For ZrO2 (Pca2_1), we look for the strain along [001] under uniaxial stress that brings the minimum direct gap to 4.045 eV, allowing a tolerance of 0.005 eV. Each run is a calculation with BLYP in Quantum ESPRESSO. Before these calculations, the structures had been relaxed with a different method, PBE. We should keep in mind that runs can only be made at the following settings: -1.6, -0.8, 0, +0.8 and +1.6 %.

At 0 %, the starting point, the result is 4.011 eV.

That is too low, and from one run we cannot tell which way to go. So we try -0.8 % as well, which gives 4.033 eV.

A straight line through the last two runs reaches the target at about -1.24 %. The nearest available setting is -1.6 %, and it gives 4.048 eV.

That lies within the tolerance of the target, so the search ends here.

For reference, all of these runs are collected here in the order they were carried out.

| strain (%) | minimum direct gap (eV) |
|---|---|
| 0 | 4.011 |
| -0.8 | 4.033 |
| -1.6 | 4.048 |